Using CP2K 2026.2 with LDA, we search for the pressure at which the maximum atomic spin moment of FeSe (Cmme) equals 1.464 μB, allowing 0.007 μB. Runs can be performed at 0, 1, 2 and 4 GPa, but not at any intermediate setting.

The first calculation, at 1 GPa, yields 1.570 μB.

This is too high, and one run does not show which way to go, so we try 0 GPa, which gives 1.618 μB.

By a linear estimate the target lies near 3.2 GPa. The nearest setting we can use is 4 GPa, which gives 1.469 μB.

The result falls within the tolerance, and no further runs are needed.